# Control of the lattice parameter b of Pd3Bi2Se2 (C2/m) by way of the share of Bi replaced by Sb

The task is to determine the share of Bi replaced by Sb that brings the lattice parameter b of Pd3Bi2Se2 (C2/m) to 8.4584 Å ± 0.0090 Å, by calculations with PBE in VASP. The accessible settings are limited to 0, 25, 50, 75 and 100 %.

The search begins at 0 %, which gives 8.5828 Å.

A value too high at the extreme setting leaves settings on one side only. Of these, 25 % comes next. Its result is 8.5214 Å.

A linear estimate from the last two results puts the target near 51 %. The closest setting available, 50 %, gives 8.4636 Å.

The target was 8.4584 Å. This result is within the tolerance, so no further run is needed.